Which number of layers gives MoS2 (R3m) a band gap of 1.83 eV, within 0.05 eV? Each run is an LDA calculation in CP2K. Structures were relaxed beforehand with PBE+D3(BJ). The available settings are 1, 2, 3 and 4 layers, and no runs can be made at other values.

Starting at 3 layers, the result is 0.96 eV.

Too low. One run does not show which way to go, so a second run is made at 1 layer: 1.81 eV. That lies close enough to the target of 1.83 eV, and the search stops here after two runs.